Adjusting biaxial strain in the (001) plane to reach a target band gap in Ca2GeO4 (I4/mmm)

To find the biaxial strain in the (001) plane that gives Ca2GeO4 (I4/mmm) a band gap of 3.32 eV (within 0.02 eV), we ran a series of LDA calculations in FLEUR. Keep in mind that the geometries come from an earlier relaxation with HSE06. Only the settings -1.5, -0.75, 0, +0.75 and +1.5 % can be used here, so any value in between has to be judged from these runs.

We start at 0 %. This gives 3.22 eV. The value is below the target. With only one point we cannot tell the direction, so we try -0.75 %, which gives 3.32 eV. That result is close enough to the target, and the search ends.